The question was which of 8 films that contain chromium has an ionisation energy of 6.154 eV, within 0.050 eV. The ionisation energy had to be calculated with PBEsol in VASP for one candidate at a time. Earlier calculations provide the mean nearest-neighbour distance for all of the candidates, which I list here.

```
candidate	crystal structure	film	mean nearest-neighbour distance (Å)
CrAgTeSe(11-20)	R3m	4.3 Å	2.43
NaCrS2(11-20)	R-3m	7.1 Å	2.41
CrAgS2(11-20)	R3m	6.9 Å	2.31
LiCrPBr(11-20)	P3m1	7.0 Å	2.34
CrO2(001)	P4_2/mnm	5.8 Å	1.75
NbCrO4(100)	I-4m2	3.9 Å	1.88
TaCrO4(010)	Cmmm	6.6 Å	1.92
CrCdSe2(11-20)	R3m	4.2 Å	2.48
```

Earlier results for films that contain chromium show that those with a larger mean nearest-neighbour distance mostly have a lower ionisation energy. I used this to guide the choice of candidates.

Starting with NaCrS2(11-20), I obtained an ionisation energy of 3.966 eV. Since this falls short of the target, I turned to a crystal with a smaller mean nearest-neighbour distance, namely CrO2(001) (1.75 Å), and obtained 6.160 eV. The target is met by CrO2(001), at 6.160 eV, after two runs in all.